Locating a target volume per atom for Sc3AlInN5 (R3m) by scanning the pressure

The target is a volume per atom of 11.011 Å³ (within 0.020 Å³) for Sc3AlInN5 (R3m). Calculations with r2SCAN in VASP 6.6.1 locate the required pressure. Within this study, simulations are restricted to 0, 2, 4 and 6 GPa.

At 0 GPa, the initial calculation yields 11.074 Å³. The value so far is too high. Since pressure lowers the volume per atom, the next run uses 2 GPa and gives 10.974 Å³. No setting meets the tolerance. The target of 11.011 Å³ lies between the results for the neighbouring settings 0 GPa and 2 GPa, yet neither is close enough. The closest is 2 GPa, with 10.974 Å³. A straight line between the two results reaches the target at about 1.3 GPa.